**Share of Zr replaced by Ti required for a target lattice parameter c of Zr2HfCN2 (I4mm)**

The share of Zr replaced by Ti is sought at which Zr2HfCN2 (I4mm) has a lattice parameter c of 13.378 Å within 0.030 Å. Each run is a PET-OMat-S calculation in UPET. The accessible settings are limited to 0, 25, 50, 75 and 100 %.

A first run at 50 % yields 13.597 Å.

The result exceeds the target, and one run cannot show the way, so a run at 0 % follows. It yields 13.876 Å.

A linear estimate from the last two runs puts the target near 89 %. The closest setting available is 100 %, which gives 13.301 Å.

The last two runs, joined by a straight line, reach the target at about 87 %. The run at 75 %, the nearest setting, yields 13.398 Å.

The target 13.378 Å is met within the tolerance, which ends the search after four runs.

The following table collects each run described, in chronological order.

| share replaced (%) | c (Å) |
|---|---|
| 50 | 13.597 |
| 0 | 13.876 |
| 100 | 13.301 |
| 75 | 13.398 |